We calculate the Young's modulus of 10 crystals that contain strontium one by one with MACE-MPA-0 in MACE 0.3.16 until one reaches 210.90 GPa within 6.00 GPa.

The following table shows the formation energy of each candidate, taken from earlier calculations.

```
candidate,formation energy (eV/atom)
Sr3Ti2RuO9 (P4/mmm),-2.834
BaSrIn2As2 (Pm),-0.689
BaSrZrTiO6 (Pmm2),-3.309
Sr2NbRuO6 (P4/mmm),-2.484
SrSiGePbO6 (Pmmm),-2.137
BaSrTiRuO6 (P4_2/mmc),-2.576
BaSrHfSnO6 (P4mm),-2.934
KSrTaNbO6 (F-43m),-2.875
Sr2CuTeO6 (Fm-3m),-1.937
SrGa2O4 (Cc),-2.381
```

For crystals that contain strontium, earlier results link a higher formation energy to a mostly lower Young's modulus, and the search relies on this link. The first candidate is Sr2NbRuO6, and its Young's modulus comes out as 169.20 GPa. The value falls short of the target, so we move to BaSrHfSnO6, whose formation energy of -2.934 eV/atom is lower. It gives 223.12 GPa. A linear estimate from the last two results places the target near a formation energy of -2.832 eV/atom. The nearest remaining candidate is Sr3Ti2RuO9 (-2.834 eV/atom), which yields 211.36 GPa. The value lies within the tolerance, so this is the crystal in question and no further candidates need checking.